# Adjustment of the basal-plane product of resistivity and mean free path of YC2 (I4/mmm) by variation of the pressure

The basal-plane product of resistivity and mean free path of YC2 (I4/mmm) is to be brought to 11.877 ×10⁻¹⁶ Ω m², within 0.050 ×10⁻¹⁶ Ω m², by choice of the pressure. Runs at several settings are calculated with r2SCAN in VASP 6.6.1. Runs may be carried out at 0, 3, 6 and 12 GPa, and at no other settings.

The first run is made at 0 GPa, and 12.581 ×10⁻¹⁶ Ω m² is obtained.
Too high a value was returned by the first run, made at an extreme setting. This left settings on a single side, of which 6 GPa was taken next. It gave 11.890 ×10⁻¹⁶ Ω m².
With this, the target of 11.877 ×10⁻¹⁶ Ω m² is met within the tolerance, and the search is ended.